Goal: a density of 6.46 g/cm³, within 0.20 g/cm³, among 11 crystals of space group P6_322. Method r2SCAN, program unnamed, one crystal per run. Mean atomic mass of each candidate, already known:

| candidate | mean atomic mass (u) |
|---|---|
| V3N | 42 |
| SiO2 | 20 |
| Ti3N | 39 |
| BaAl2O4 | 36 |
| Ni3C | 47 |
| GeO2 | 35 |
| TaAl5 | 53 |
| Mg3N | 22 |
| Al5W | 53 |
| Ni3N | 48 |
| Mo3N | 75 |

For crystals of space group P6_322, earlier results give a trend: where the mean atomic mass is higher, the density is mostly higher. The choice of candidates follows this.

First candidate: Ni3C. Density: 8.18 g/cm³. Above target, so lower mean atomic mass next: GeO2, mean atomic mass 35 u, gives 3.31 g/cm³. Linear estimate puts the mean atomic mass at about 43 u, so V3N (42 u) is next. It gives 6.10 g/cm³. Search closed without a match. From the results so far and the rule guiding the search, the wanted crystal should have a mean atomic mass between 42 u and 47 u. None of the untried candidates falls in that range. Closest result: V3N, at 6.10 g/cm³. Stopped after three runs.